I tried to determine the pressure at which Co2NiRuSi8 (C2/m) reaches a lattice parameter b of 3.7966 Å, allowing a deviation of 0.0040 Å. All runs were done with PBEsol in CP2K. My calculations are limited to the settings 0, 3, 6, 9 and 12 GPa.

The first calculation was at 3 GPa, and the result was 3.7754 Å. The value so far was too low. Since pressure usually shortens the lattice parameters, I moved to 0 GPa, which gave 3.7970 Å. The result is within the tolerance, which ended the search after two runs. If I interpolate between the runs, exactly 3.7966 Å would be reached at about 0.06 GPa.